**Finding a crystal with the wanted longitudinal speed of sound among crystals that contain boron**

The aim is to find, among 14 crystals that contain boron, one whose longitudinal speed of sound is 8.692 km/s to within 0.100 km/s. Each candidate is calculated in turn with PET-OMat-S, using UPET. We already have the mean atomic mass for all candidates, as listed below.

| candidate | mean atomic mass (u) |
|---|---|
| MnCoB2 (I-4m2) | 34 |
| AlInCo4B4 (Cmmm) | 42 |
| Ga5BAs6 (P3m1) | 67 |
| MnRhB2P2 (Pm) | 40 |
| ZnFeB8 (C2/m) | 21 |
| InBPN (R3m) | 43 |
| MnFe3Co4B4 (Amm2) | 42 |
| Mg3FeB8 (Cmmm) | 18 |
| La3Fe4Ru4B6 (Fmm2) | 65 |
| MnCoB2 (Amm2) | 34 |
| VWB2 (Amm2) | 64 |
| Ni2BC (Cc) | 35 |
| MnB (I4_1/amd) | 33 |
| CoNi3B2 (Fmm2) | 43 |

Past results for crystals that contain boron point the way: a higher mean atomic mass has mostly come with a lower longitudinal speed of sound, and the choice follows from that.

1. To start, we calculate MnCoB2 (Amm2) and get 7.731 km/s.
2. Too low a value calls for a lower mean atomic mass. The candidate ZnFeB8, with 21 u, is calculated next and gives 8.758 km/s.

This is the crystal we were looking for, so the search stops here.